Target volume per atom for MgSO4 (Cmcm): a scan over strain along [010] under uniaxial stress

At which strain along [010] under uniaxial stress does MgSO4 (Cmcm) have a volume per atom of 11.065 Å³, to within 0.010 Å³? We address this with PBEsol calculations in VASP 6.6.1. Runs were possible only at the settings 0, +0.8, +1.6 and +2.4 %.

Run one is at 0 %, with a result of 11.045 Å³. The result so far is too low. It is known that stretching a crystal usually gives it more volume. The next run therefore uses +1.6 %. It gives 11.158 Å³.

The target lies between the results at 0 % and +1.6 %. The next run is at +0.8 %, between them. It gives 11.101 Å³. The search ends without a match. The target of 11.065 Å³ lies between the results for 0 % and +0.8 %. Neither result is within the tolerance. The best available setting is 0 %, which gives 11.045 Å³. Linear interpolation places the target near +0.29 %.

All runs are collected in the following table. They appear in the order in which they were carried out.

```
strain (%),volume per atom (Å³)
0,11.045
1.6,11.158
0.8,11.101
```